Identifying one of the crystals of space group P-6m2 that contain chlorine with a specified density

Target for this search: a density of 5.15 g/cm³, within 0.20 g/cm³, among 9 crystals of space group P-6m2 that contain chlorine. The candidates are calculated one by one with PBE+D3(BJ) in GPAW.

As a guide, the mean atomic mass of each candidate is tabulated below.

```json
[
  {"candidate": "VSbP2Cl2", "mean atomic mass (u)": 50.93},
  {"candidate": "WPCl", "mean atomic mass (u)": 83.42},
  {"candidate": "CaCdAsCl", "mean atomic mass (u)": 65.72},
  {"candidate": "BiSbAs2Cl2", "mean atomic mass (u)": 91.91},
  {"candidate": "VBiAs2Cl2", "mean atomic mass (u)": 80.11},
  {"candidate": "TaSbP2Cl2", "mean atomic mass (u)": 72.59},
  {"candidate": "MgCdAsCl", "mean atomic mass (u)": 61.77},
  {"candidate": "TaWP2Cl2", "mean atomic mass (u)": 82.94},
  {"candidate": "WMoN2Cl2", "mean atomic mass (u)": 63.12}
]
```

For crystals of space group P-6m2 that contain chlorine, previous results indicate that the density is mostly higher when the mean atomic mass is higher. This is used to order the candidates. The first calculation, for VBiAs2Cl2, yielded 6.32 g/cm³. The result exceeds the target. The next candidate is therefore TaSbP2Cl2, whose mean atomic mass is lower at 72.59 u. Its result was 5.25 g/cm³. The result matches the target of 5.15 g/cm³, so this is the crystal that was looked for. The search took two runs.